This section follows a search for the thickness of a film with (110) faces that gives CdTe (zinc blende) an electron affinity of 3.76 eV, within 0.01 eV, the electron affinity being calculated with r2SCAN+D4 in the unnamed code. Only the settings 7, 9.4, 11.7 and 14 Å are open to calculation, which means that the value in question has to be located within this fixed set.

The first run, at 7 Å, gives 3.56 eV.
The search began at an end of the available settings, where the result proved too low. With every remaining option on the opposite side, the natural next step was 11.7 Å, and it produced 3.76 eV.
This lies within the tolerance, and the search ends here.